# Screening crystals of three elements for a chosen transverse speed of sound

The search covers 10 crystals of three elements, looking for a transverse speed of sound of 2.59 km/s within 0.07 km/s, and each candidate is calculated individually with SevenNet-0 in SevenNet.

From earlier calculations, the mean nearest-neighbour distance of each candidate is already known:

```
candidate,structure,mean nearest-neighbour distance (Å)
Ba2GeTe3,P-3m1,3.325
Al3As2P,I-4m2,2.434
TaCo2Rh,P4/mmm,2.634
AlIn2As3,Cm,2.579
Si5Sn2C,Cmm2,2.185
Bi2SeO6,Ccce,1.980
Sc3AlN4,P4/mmm,2.132
HfFePb,P-62m,2.745
Hf3MoN4,P-6m2,2.229
Hg4Se3S,P-43m,2.655
```

Since earlier results for crystals of three elements show that a larger mean nearest-neighbour distance mostly comes with a lower transverse speed of sound, that relation is used to decide which candidate to try.

Hg4Se3S was calculated first and gives a transverse speed of sound of 1.04 km/s.

The result is too low, so a crystal whose mean nearest-neighbour distance is smaller comes next. That is Si5Sn2C (2.185 Å), which gives 2.78 km/s.

A straight line through the last two results puts the target at a mean nearest-neighbour distance of about 2.236 Å. Of the remaining candidates, Hf3MoN4 comes closest at 2.229 Å, and it gives 2.56 km/s.

Since this meets the target value 2.59 km/s, the search is finished.